From 10 sheets that contain oxygen, a crystal is to be identified whose effective hole mass is 2.859 mₑ, within 0.200 mₑ. The effective hole mass is obtained one candidate at a time from PBE+D3(BJ) calculations in VASP.

The values of minimum direct gap from earlier calculations are collected in the following table.

\begin{tabular}{lrr}
\hline
candidate & form & minimum direct gap (eV) \\
\hline
Bi2S2O & single layer & 1.0 \\
WMoO4 & 2 layers & 1.5 \\
MgCdH4O4 & 2 layers & 2.5 \\
Sn3PbO4 & single layer & 2.8 \\
LiIO4 & single layer & 2.9 \\
PbO & 2 layers & 2.6 \\
PtO2 & single layer & 2.1 \\
Ta2BiPS4O4 & 2 layers & 2.1 \\
Si3As2O9 & 2 layers & 5.2 \\
ZnSn7O8 & single layer & 2.7 \\
\hline
\end{tabular}

Earlier results for sheets that contain oxygen show that those with a larger minimum direct gap mostly have a larger effective hole mass. This guides the choice of candidates. Starting with WMoO4, the calculated effective hole mass is 0.480 mₑ. Since the value is too low, a candidate with a larger minimum direct gap is chosen, namely LiIO4 (2.9 eV). The calculation gives 2.747 mₑ. The result matches the target of 2.859 mₑ within the tolerance, so this crystal is the one looked for, found after two runs.